A volume per atom of 13.51 Å³, within 0.02 Å³, is targeted for ZrC (rock salt) by varying the biaxial strain in the (001) plane. All runs were made in VASP 6.6.1 with BLYP. It should be kept in mind that calculations are possible at 0, +0.75, +1.5 and +2.25 % and at no other settings.

Starting at +0.75 %, the result is 13.67 Å³.

The value so far is too high. Since stretching a crystal usually gives it more volume, the next run uses 0 %, which gives 13.52 Å³. With this, the tolerance is satisfied and the search was stopped.